Our aim was to find a candidate among 8 crystals of space group P3m1 with an elastic constant C33 within 10.0 GPa of 350.7 GPa. The calculations were done one crystal at a time in VASP 6.6.1 with PBEsol.

We start from the mean nearest-neighbour distances of the candidates, which were calculated before:

| candidate | mean nearest-neighbour distance (Å) |
|---|---|
| YScInN3 | 2.3065 |
| NbMo2CN2 | 2.1684 |
| Cd2TeSe | 2.6826 |
| Al2InP3 | 2.3898 |
| GaInSb2 | 2.6983 |
| CdHg3TeS3 | 2.5748 |
| Cd6TeSe3S2 | 2.5964 |
| Al2GaSb3 | 2.6589 |

Our choice was guided by earlier results for crystals of space group P3m1, where those with a larger mean nearest-neighbour distance mostly have a lower elastic constant C33.

First we calculated NbMo2CN2: 767.1 GPa. The value is above the target, so we picked CdHg3TeS3, which has a larger mean nearest-neighbour distance (2.5748 Å). Its result is 85.4 GPa. The linear estimate from the last two results is a mean nearest-neighbour distance of about 2.4166 Å. We chose Al2InP3, the nearest of those left at 2.3898 Å, and got 152.2 GPa. The value is below the target, so we picked YScInN3, which has a smaller mean nearest-neighbour distance (2.3065 Å). Its result is 344.5 GPa. That does it. YScInN3 comes out at 344.5 GPa, and we reached the target of 350.7 GPa in four runs.